The question for this part of the work was at what biaxial strain in the (001) plane the minimum direct gap of ScGa2InO6 (Cm) comes to 1.64 eV, within 0.02 eV. We answered it with LDA calculations in SIESTA 5.4.2. Structural relaxation had already been carried out with PBE before these values were calculated. Our runs are restricted to -1, 0, +1 and +2 %, which means any answer must come from among these points.

The first run, at −1 %, gave 1.87 eV. Since the first result was too high and had come from a setting at the edge of the range, every remaining candidate lay on a single side of it. The search moved to +1 %, and this run gave 1.63 eV. The result matches the target of 1.64 eV within the tolerance, and with two runs made the search was finished. Interpolating between the runs, we estimate that exactly 1.64 eV would be reached at about +0.92 %.